Setting the thickness of a film with (110) faces to reach a chosen density of states near the Fermi level in LiPd (CsCl type)

This section looks at the density of states near the Fermi level of LiPd (CsCl type). We look for the thickness of a film with (110) faces where it equals 0.381 states/eV per atom, within 0.004 states/eV per atom. All runs use PBEsol in VASP. The runs are limited to 4.2, 6.2, 8.3 and 10.4 Å.

The first run is at 6.2 Å. It gives 0.391 states/eV per atom.
The value is too high. With only one run, we do not know which direction helps. We try 10.4 Å next and get 0.368 states/eV per atom.
The results at 6.2 Å and 10.4 Å are on either side of the target. We try 8.3 Å, which lies between them. This gives 0.379 states/eV per atom.
This is within the tolerance, and the search is finished.